## Locating a crystal of required Debye temperature among crystals that contain tellurium

Among 15 crystals that contain tellurium we look for a crystal whose Debye temperature is 173.47 K to within 6.00 K. Each candidate is calculated separately with Stillinger-Weber, using LAMMPS. Values of mean nearest-neighbour distance, known from earlier calculations, are as follows for each candidate.

```
candidate    structure  mean nearest-neighbour distance (Å)
ZnHg5Te3Se3         Cm                               2.6383
Hg4TeS3          I-42m                               2.5756
ZnHg3Te2Se2         Cm                               2.6059
Zn5CdTe5S         P3m1                               2.5814
Cd4Te3Se         P-4m2                               2.7446
Zn8Te5Se2S          Pm                               2.5038
Hg4Te3Se         P-4m2                               2.7419
Zn4TeSe2S        P-42m                               2.4395
Cd4HgTe5          P3m1                               2.8029
CdHg2Te3          Imm2                               2.7984
Zn2CdTeSe2        P3m1                               2.5289
Hg4TeSeS2         Amm2                               2.5865
Hg8Te6SeS         Pmm2                               2.6872
ZnCd4Te3S2         R3m                               2.6113
Zn2TeS           P-4m2                               2.4557
```

For crystals that contain tellurium, earlier results suggest that a larger mean nearest-neighbour distance usually comes with a lower Debye temperature, so the choice follows that trend.

The search begins with Zn8Te5Se2S, and the result is 268.19 K. The result is above the target. The next candidate should have a larger mean nearest-neighbour distance, and Hg8Te6SeS (mean nearest-neighbour distance 2.6872 Å) gives 143.51 K. Joining the last two results by a straight line gives a mean nearest-neighbour distance of about 2.6431 Å for the target. Among those left, ZnHg5Te3Se3 is closest, at 2.6383 Å, and it gives 161.76 K. From a linear estimate, the target corresponds to a mean nearest-neighbour distance of roughly 2.6069 Å. We therefore calculate ZnHg3Te2Se2, whose mean nearest-neighbour distance of 2.6059 Å is nearest to this, and obtain 166.24 K. Linear estimate from the last two results: the target should lie at a mean nearest-neighbour distance near 2.5536 Å. The closest remaining candidate is Hg4TeS3, with 2.5756 Å. Its result is 181.28 K. A linear estimate places the target near a mean nearest-neighbour distance of 2.5913 Å. The next candidate is Hg4TeSeS2 (2.5865 Å), the closest of those remaining, with a result of 169.92 K. With a result this close to 173.47 K, this crystal is the one looked for, and the search is complete.